Progress on adjusting share of Co replaced by Ir to bring the lattice parameter c of YCo5 (P6/mmm) to a target value

We want to find the share of Co replaced by Ir at which the lattice parameter c of YCo5 (P6/mmm) comes to 4.099 Å, to within 0.010 Å, using PBEsol calculations in VASP 6.6.1. We can run the calculation at 0, 40, 60, 80 and 100 %, but not at settings between these values.

A first run at 0 % yields 3.893 Å.
The first run already used the setting at the end of the range, and its value came out too low. Only settings on one side remain, so the next run used 40 %, which gave 4.100 Å.
That meets the target of 4.099 Å within the tolerance, which ends the search after two runs.
Interpolated between the calculated points, the value 4.099 Å is reached at roughly 39.8 %.